Here 9 crystals of two elements are screened for an effective electron mass of 0.524 mₑ, with a tolerance of 0.040 mₑ, by calculating one candidate after the other with LDA in VASP 6.6.1. The crystal structures were relaxed beforehand with r2SCAN+D3(BJ).

From earlier calculations, the minimum direct gap of each candidate is already known:

| candidate | minimum direct gap (eV) |
|---|---|
| HgCl2 (Cmc2_1) | 2.688 |
| TeBr (C2/m) | 0.836 |
| HgI2 (Cmc2_1) | 1.975 |
| TeCl (C2/m) | 0.801 |
| Se2C (Pnma) | 2.173 |
| CO2 (Pnma) | 6.458 |
| C5Br4 (P2_1/c) | 1.802 |
| HgBr2 (Cmc2_1) | 2.089 |
| TeI (C2/m) | 0.820 |

Among crystals of two elements, earlier results indicate that a larger minimum direct gap usually goes with a larger effective electron mass. That trend is used to guide the search. HgBr2 was calculated first and gives an effective electron mass of 0.360 mₑ. Being too low, this calls for a candidate with a minimum direct gap that is larger. HgCl2, at 2.688 eV, gives 0.504 mₑ. This is the crystal we were looking for, so the search stops here.